A target density of states near the Fermi level among crystals of space group P4mm that contain germanium

The goal is to find, among 11 crystals of space group P4mm that contain germanium, one with a density of states near the Fermi level of 0.500 states/eV per atom to within 0.020 states/eV per atom. We compute the density of states near the Fermi level candidate by candidate, using PBE in FLEUR MaX-R8.1. These calculations start from structures relaxed earlier with another method, namely PBEsol.

Each candidate comes with a known mean atomic mass:

| candidate | mean atomic mass (u) |
|---|---|
| W2Si3Ge | 87.43 |
| ZnAlGe | 55.00 |
| CoNi3Si2Ge2 | 54.56 |
| Mo2Si3Ge | 58.13 |
| BaPd2GeP | 90.75 |
| NiPdSiGe | 66.46 |
| IrRuSiGe | 98.50 |
| TiTaGe2 | 93.52 |
| TiMoGe2 | 72.27 |
| Ta2Si3Ge | 86.46 |
| NiIrRuGe | 106.15 |

Going by earlier results for crystals of space group P4mm that contain germanium, those whose mean atomic mass is higher mostly have a density of states near the Fermi level that is higher. That steers the next pick.

1. We start with Mo2Si3Ge, whose density of states near the Fermi level comes out as 0.098 states/eV per atom.
2. The result lies below the target. The next candidate therefore has a higher mean atomic mass, namely BaPd2GeP at 90.75 u, and gives 0.417 states/eV per atom.
3. From a straight line through the last two results, we'd want a mean atomic mass around 99.24 u. That points to IrRuSiGe (98.50 u), with a result of 0.472 states/eV per atom.
4. A straight line through the last two results puts the target at a mean atomic mass of about 102.45 u. Of the candidates left, NiIrRuGe is nearest, at 106.15 u, and gives 0.960 states/eV per atom.

Between 98.50 u and 106.15 u: that's the mean atomic mass the wanted crystal should have, judging by the results and the rule we followed. Unfortunately, none of the untried candidates has a mean atomic mass in that interval, so there's nothing left to pick. Of the four runs we made, the one that got nearest was for IrRuSiGe, at 0.472 states/eV per atom.